Setting the pressure for a target lattice parameter a in YCuO2 (P6_3/mmc)

Which pressure brings the lattice parameter a of YCuO2 (P6_3/mmc) to 3.3910 Å, give or take 0.0060 Å? Runs with PET-OMAD-S in UPET 0.3.1 settle it. The available runs cover 0, 3, 6, 9 and 12 GPa and nothing in between.

At 0 GPa, the first calculation yields 3.5133 Å.

It is known that pressure usually shortens the lattice parameters. With the current value too high, the search moves to 6 GPa and obtains 3.4459 Å.

A linear estimate from the last two results points to about 10.9 GPa. We run the nearest available setting, 12 GPa, and get 3.3870 Å.

With the target reached within the tolerance, no further runs are needed. In total the search took three runs.

Listed below, in order of execution, are the runs that the text has just walked through.

\begin{tabular}{lr}
\hline
pressure (GPa) & a (Å) \\
\hline
0 & 3.5133 \\
6 & 3.4459 \\
12 & 3.3870 \\
\hline
\end{tabular}